Which strain along [0001] under uniaxial stress gives ZrMoCN (P3m1) a uniaxial stress of 11.769 GPa, within 1.000 GPa? This is found by calculation, with LDA in CP2K. Runs are possible only at -3, -1.5, +1.5 and +3 %.

Starting at -3 %, the value comes out at -9.155 GPa. So far the result is too low. It is known that more stretching needs more tensile stress. The search therefore moves to -1.5 %, which gives -4.813 GPa. Drawing a straight line through the last two results puts the target near +4.2 %. At +3 %, the nearest available, the value is 11.731 GPa. This lies close enough to the target of 11.769 GPa, and the search stops after three runs.